## Pressure required for a target volume per atom in TaNbC2 (P-6m2)

The target is a volume per atom of 10.800 Å³ for TaNbC2 (P-6m2), within 0.030 Å³, and the setting to be found is the pressure. All runs use r2SCAN in GPAW. Only the settings 0, 5, 10 and 20 GPa can be used for the calculations.

The first run, at 0 GPa, gives 11.137 Å³. The value so far is too high. Since pressure lowers the volume per atom, the next run moves to 10 GPa, which gives 10.811 Å³. This meets the tolerance, and no further runs are needed.